Which of the crystals of space group P3m1 has the wanted density

Which of 9 crystals of space group P3m1 has a density of 10.0 g/cm³, within 0.2 g/cm³? The density is calculated for one candidate at a time with SevenNet-0 in SevenNet.

The table below lists the mean atomic masses of the candidates, which are already known.

```
candidate	mean atomic mass (u)
Al5BN6	19
Hg6TeSe5	144
AlBSbN	43
GaSbN2	55
CoIrRu	117
Nb2Cr2SiC3	44
Ga6AsP5	54
CoNiRuSi6	43
FeNiO2	37
```

For crystals of space group P3m1, previous results link the two properties. A higher mean atomic mass usually comes with a higher density. This guides the choice.

1. The first candidate is Ga6AsP5. Its density comes out as 4.2 g/cm³.
2. The next candidate, CoIrRu, has a higher mean atomic mass of 117 u, since the last result was too low. It gives 14.6 g/cm³.
3. Too high a result points to a crystal with a lower mean atomic mass. The choice is GaSbN2, with 55 u. It yields 5.3 g/cm³.

The rule that guided the search, together with the results obtained, points to a mean atomic mass between 55 u and 117 u. No candidate that remains untried has a mean atomic mass in this range. The search therefore ends here without a result. Of the crystals computed, CoIrRu came closest, with 14.6 g/cm³.